### Finding the biaxial strain in the (0001) plane at which TiCoNiSi3 (R3m) reaches a given mean nearest-neighbour distance

To find the biaxial strain in the (0001) plane that gives TiCoNiSi3 (R3m) a mean nearest-neighbour distance of 2.355 Å within 0.002 Å, I ran PBE calculations in VASP 6.6.1. The available settings for runs are -2, -1, 0, +1 and +2 %, and no others.

At 0 %, the first run gives 2.341 Å. The value so far is too low. Since stretching a crystal usually moves its atoms apart, the next run was +1 %, which gave 2.350 Å. Drawing a straight line through the last two results puts the target near +1.6 %. I ran the nearest setting, +2 %, and got 2.358 Å. Between the neighbouring settings +1 % and +2 %, the result crosses 2.355 Å, but neither one is within the tolerance. So no available setting meets the target. The closest result is 2.358 Å, from +2 %. Linear interpolation puts 2.355 Å at about +1.6 %.